Question: which of 10 crystals of space group I-42d has a band gap of 1.0 eV, within 0.1 eV? The band gap is calculated for one candidate at a time, with r2SCAN+rVV10 in the unnamed plane-wave code.

Already available for all candidates is the mean atomic mass:

```
candidate  mean atomic mass (u)
ScAlN2                    24.99
AgPN2                     41.71
LiAlS2                    24.51
LiInS2                    46.47
HgZnTe2                  130.29
LiYS2                     39.99
GeSn2N4                   52.30
AgInTe2                  119.47
LiGaS2                    35.20
MgSiP2                    28.58
```

Among crystals of space group I-42d, a higher mean atomic mass mostly goes with a smaller band gap, according to earlier results. The choice follows this.

Starting with AgInTe2, the band gap comes out at 0.6 eV. To bring the value up, GeSn2N4 is chosen (mean atomic mass 52.30 u, lower). Result: 1.0 eV. Match found. The search ends with this crystal.